This search targets a mean nearest-neighbour distance of 2.4550 Å, within 0.0006 Å, for GaAs (wurtzite), varying the shear strain between [0001] and [1-100]. All runs use HSE06 in VASP. Runs can be performed at 0, +1.8, +3.6 and +5.4 %, and at no other setting.

At +5.4 %, the first run yields 2.4431 Å. The first run used the extreme setting at one end of the available range, and its value was already too low. Only settings on one side of it could therefore raise the value, and the next run used +3.6 %, which gave 2.4468 Å. A straight line through the last two runs reaches the target at about −0.4 %. The nearest available setting is 0 %, which gives 2.4548 Å. This is within the tolerance, and the search was stopped after three runs.